Which share of S replaced by Se gives MgS (rock salt) the wanted mean nearest-neighbour distance

Here is how I found the share of S replaced by Se at which MgS (rock salt) has a mean nearest-neighbour distance of 2.6864 Å, to within 0.0070 Å. All runs were done with PET-OMAD-S+D3(BJ) in UPET. I should add that I can only run the calculations at 0, 62.5, 75 and 100 % and at nothing in between.

The first run, at 75 %, gave 2.6562 Å. This was below the target, but with only one run I could not tell which direction to take, so I tried 62.5 % next and got 2.6262 Å. This was in the wrong direction, so I switched to 100 %, on the other side, and got 2.6864 Å. Since this lies within the tolerance, the search was complete after three runs.